### Selection of a crystal by effective electron mass from crystals that contain lead

Which of 12 crystals that contain lead had an effective electron mass of 0.23 mₑ, to within 0.03 mₑ, was determined by calculating one candidate at a time with PBEsol in Quantum ESPRESSO.

The band gap of each candidate was known from earlier calculations and is listed in the table below.

```
candidate       structure  band gap (eV)
CsPbI2Br           P4/mmm            1.2
PbCl2            fluorite            3.2
SrZr2Nb2Pb2O12       R-3m            2.2
K8TiPbO8               P1            2.0
Ta2Sn2Pb4O13         Imm2            1.4
TaPb2BiO6             R-3            1.9
WMoPb2O8              I-4            2.7
Ti2SnPb3O9           P4mm            1.7
CdPbSe2             P-4m2            0.7
ZrAl2PbO6           I-42m            1.9
Sn2Pb4Sb2O13         Imm2            1.2
MgPb3Se2S2             Cm            0.5
```

The choice of candidates followed earlier results for crystals that contain lead, in which a larger band gap mostly came with a larger effective electron mass.

1. The search started with ZrAl2PbO6, for which the result was 0.93 mₑ.
2. The value lay above the target. MgPb3Se2S2, with a smaller band gap of 0.5 eV, was calculated next and gave 0.22 mₑ.

This crystal was the one sought, and no further candidates were examined.